Which of 9 crystals that contain silicon has a heat capacity at 300 K of 15.2 J/(K·mol of atoms), to within 0.3 J/(K·mol of atoms)? To answer this, the heat capacity at 300 K is calculated for individual candidates in turn, using PBEsol in VASP 6.6.1.

The mean atomic mass of each candidate is already known and is listed below.

```
candidate      structure  mean atomic mass (u)
TaPdSi              Pnma                 105.2
LaOs2Si2          I4/mmm                 115.1
YOs2Si2           I4/mmm                 105.1
Sr3Ga3Si2GeH3         R3                  50.3
Si3SnC4            P-43m                  31.4
SiO2               I-42d                  20.0
ReSi               P2_13                 107.1
HfSiSe            P4/nmm                  95.2
YNi2Si2           I4/mmm                  52.5
```

For crystals that contain silicon, earlier results indicate that the heat capacity at 300 K is mostly higher where the mean atomic mass is higher. This trend is used to select the next candidate.

For ReSi, the first candidate, the calculated heat capacity at 300 K is 22.5 J/(K·mol of atoms).

To lower the result, the next crystal has a lower mean atomic mass: Si3SnC4, at 31.4 u. Its calculation gives 15.1 J/(K·mol of atoms).

The search concludes with Si3SnC4, whose value of 15.1 J/(K·mol of atoms) is within tolerance of the target of 15.2 J/(K·mol of atoms).